For Ge2SnO6 (C2), I want the share of O replaced by S that puts the density at 3.41 g/cm³, within 0.04 g/cm³. The runs use PBE in CP2K. Only the settings 0, 33.3, 66.7, 83.3 and 100 % can be calculated here.

The first run, at 83.3 %, gives 3.33 g/cm³. The value is too low. With only one run the direction is unknown, so I try 33.3 % next, which gives 3.87 g/cm³. The runs at 33.3 % and 83.3 % lie on either side of the target, so I go to 66.7 % between them and obtain 3.43 g/cm³. That is close enough to the target of 3.41 g/cm³, and the search ends here. Exactly 3.41 g/cm³ would correspond to about 70.0 %, interpolated between the runs.

The following table gives every run from the steps above, listed in the order I ran them.

```
share replaced (%)  density (g/cm³)
83.3                           3.33
33.3                           3.87
66.7                           3.43
```